This part of the data set looks for a crystal among 9 crystals that contain gallium whose formation energy is -0.19 eV/atom, to within 0.01 eV/atom. Candidates are calculated one after the other with PBE in SIESTA. Values of the volume per atom for all candidates, taken from earlier calculations, appear in the following table.

```
candidate             volume per atom (Å³)
SrZrGa2Pb2 (Amm2)                    27.56
AlGaAuP3 (P3m1)                      21.37
GaCuSeS (I2_12_12_1)                 21.14
YGaN2 (R-3m)                         12.36
GaInSbAs (P3m1)                      30.25
AlGaIn2Sb4 (P3m1)                    33.65
GaIn3As4 (R3m)                       28.64
LaZrGa2Pb2 (Amm2)                    26.11
Ga2CuPt (P4/mmm)                     14.97
```

In earlier results for crystals that contain gallium, a higher formation energy mostly appears together with a larger volume per atom, and the search used this relation to decide which candidates to calculate.

Calculating YGaN2 first yields a formation energy of -0.98 eV/atom.

The value falls short, so AlGaIn2Sb4 is calculated next, as its volume per atom of 33.65 Å³ is larger. This gives -0.13 eV/atom.

A straight line through the last two results puts the target at a volume per atom of about 32.15 Å³. Of the candidates left, GaInSbAs comes closest, with 30.25 Å³, and gives -0.19 eV/atom.

This crystal is therefore the one the search was looking for, found after three runs.